### Searching crystals of space group C2/m for a crystal with a wanted bulk modulus

This search covers 15 crystals of space group C2/m and targets a bulk modulus of 255 GPa within 8 GPa. The bulk modulus is calculated for each candidate in turn, with PET-MAD-S 1.6 in UPET 0.3.1.

Earlier calculations provide the following mean nearest-neighbour distances for the candidates.

```
candidate,mean nearest-neighbour distance (Å)
K5Br2Cl3,3.172
Ta5VC6,2.181
YScInN3,2.269
Ti2WSnS8,2.430
TiNbN2,2.128
NbW4,2.741
Nb2W2Mo,2.760
YSc2GaN4,2.214
Hf3S4,2.557
Ge3SnSe4,2.764
HfTa3C2,2.199
Zr5TiN6,2.244
Ti2W3,2.724
Ta2NbSi6,2.650
ZrTa5C6,2.229
```

In earlier results for crystals of space group C2/m, candidates with a larger mean nearest-neighbour distance were mostly those with a lower bulk modulus. This informs which one we try next.

1. Starting with K5Br2Cl3, we obtain a bulk modulus of 17 GPa.
2. Since the value falls short, we try Zr5TiN6, whose mean nearest-neighbour distance is smaller at 2.244 Å. It gives 213 GPa.
3. The result is below the target. Next is TiNbN2, with a smaller mean nearest-neighbour distance of 2.128 Å, giving 269 GPa.
4. A straight line through the last two results puts the target at a mean nearest-neighbour distance of about 2.157 Å. The closest remaining candidate is Ta5VC6 (2.181 Å), which gives 252 GPa.

With this result the crystal meets the target of 255 GPa, and we stop after four runs.